To find a crystal among 13 crystals of space group I4/mmm that contain oxygen with a Debye temperature of 600.46 K (within 20.00 K), candidates were calculated one after another at the SevenNet-l3i5 level using SevenNet 0.13.0. Table entries below give the volume per atom of each candidate as known from earlier calculations.

| candidate | volume per atom (Å³) |
|---|---|
| Ca5Se4O | 24.43 |
| Na2BeO2 | 13.15 |
| Ti2N2O | 14.38 |
| Mg4Sb2O | 19.47 |
| Mg4CdO5 | 10.66 |
| Ba5Se4O | 34.56 |
| Ba4ZrTiSn2O12 | 14.43 |
| Sr2Ti2P2OF2 | 17.44 |
| K2Na2I2O | 32.39 |
| Eu3In2O5F2 | 15.92 |
| La2ScO2 | 27.75 |
| Mg3Cu2O5 | 9.57 |
| In2TeO2 | 17.36 |

In earlier results for crystals of space group I4/mmm that contain oxygen, crystals with a larger volume per atom mostly had a lower Debye temperature, which guides the selection here. Calculated first, Ba5Se4O has a Debye temperature of 196.72 K. With the result below the target, we turned to Na2BeO2, whose volume per atom of 13.15 Å³ is smaller, and found 452.47 K. As the result is too low, Mg3Cu2O5 was taken next because of its smaller volume per atom, 9.57 Å³, and it gives 589.44 K. This matches the target of 600.46 K within the tolerance, so this crystal is the one in question.